**Determination of the biaxial strain in the (0001) plane at which CoRu (P3m1) attains a specified strain normal to the plane**

Calculations with PBEsol in the unnamed plane-wave code are used to establish the biaxial strain in the (0001) plane that gives CoRu (P3m1) a strain normal to the plane of −1.23 %, to within 0.10 %. Calculations are available only at the settings -2, -1, +1 and +2 %.

The first run, at −1 %, gives 0.63 %. A value that is too high has been obtained up to this point. Given that a crystal that is stretched in a plane usually gets thinner across it, the next run is made at +2 %. The result is −1.29 %. The target of −1.23 % is thus reached within the tolerance, and the search ends here. Interpolating between the runs, a value of exactly −1.23 % is expected at about +1.91 %.